Searching among crystals that contain indium for a given effective electron mass

This section searches 13 crystals that contain indium for a crystal with an effective electron mass of 0.282 mₑ, to within 0.020 mₑ. Each candidate in turn is calculated in FLEUR MaX-R8.1 with WC. The structures used here are those obtained from a preceding relaxation with PBEsol. Earlier calculations give the minimum direct gap of each candidate, as listed in the following table.

```
candidate          minimum direct gap (eV)
AlInS3 (P6_3/mmc)                     1.16
YScInN3 (P3m1)                        1.99
Sc6GaInN8 (C2/m)                      0.59
ScInCu2O4 (P-3m1)                     1.08
Al2InP3 (P3m1)                        1.82
YSc2In2N5 (R-3m)                      1.78
InBN2 (P-4m2)                         0.77
GaIn3P4 (P-43m)                       0.73
YAl2InN4 (C2/m)                       2.00
AlInAs2 (R3m)                         0.46
ScInN2 (P3m1)                         1.43
In3BP4 (P-43m)                        0.93
ScInN2 (R-3m)                         2.53
```

For crystals that contain indium, earlier results link a larger minimum direct gap to a larger effective electron mass in most cases. The choice of the next candidate follows this rule.

We begin with ScInCu2O4, which gives 0.493 mₑ.

Since the value exceeds the target, the search moves to AlInAs2, whose minimum direct gap of 0.46 eV is smaller. Its result is 0.040 mₑ.

A straight line through the last two results puts the target at a minimum direct gap of about 0.79 eV. Of the crystals left, InBN2 comes nearest, at 0.77 eV, and gives 0.156 mₑ.

Being too low, the value points to a larger minimum direct gap. Accordingly, In3BP4 (0.93 eV) is calculated next, giving 0.271 mₑ.

Thus In3BP4 is the crystal sought, with a value of 0.271 mₑ, found after four runs.